## Screening crystals of four elements by elastic constant C12

Here the task is to find, among 11 crystals of four elements, a crystal with an elastic constant C12 of 99 GPa, within 4 GPa. The elastic constant C12 is calculated in UPET 0.3.1 with PET-OMat-S, candidate by candidate.

The table below lists the mean nearest-neighbour distance of each candidate, taken from calculations made earlier.

| candidate | structure | mean nearest-neighbour distance (Å) |
|---|---|---|
| AlIn6As3P4 | R3m | 2.5617 |
| HfTi4CN4 | R3m | 2.1571 |
| VCo6Si3Ge3 | P6mm | 2.3783 |
| Zr4HfC2N3 | R-3m | 2.2952 |
| La2FeRuSi2 | P-4m2 | 2.6136 |
| Ti2Nb3CrN6 | P3m1 | 2.1392 |
| TiCuSn2O6 | R3 | 1.9848 |
| HfInFeCo | F-43m | 2.6974 |
| Al3GaIn2P6 | P3m1 | 2.4122 |
| ZrHf2TiN4 | I4/mmm | 2.2259 |
| MnFe4Ni3Pt2 | P4mm | 2.5508 |

Among crystals of four elements, a larger mean nearest-neighbour distance has mostly gone together with a lower elastic constant C12 in earlier results, and the choice of candidates follows this trend. The first candidate is Ti2Nb3CrN6, whose elastic constant C12 comes out as 157 GPa. The result is too high. The next candidate therefore has a larger mean nearest-neighbour distance: Al3GaIn2P6, at 2.4122 Å, which gives 49 GPa. A linear estimate from the last two results places the target near a mean nearest-neighbour distance of 2.2858 Å. The closest remaining candidate is Zr4HfC2N3, at 2.2952 Å, which yields 131 GPa. A straight line through the last two results suggests a mean nearest-neighbour distance near 2.3409 Å. VCo6Si3Ge3, at 2.3783 Å, is the nearest remaining candidate and yields 100 GPa. It is thus the crystal that was looked for.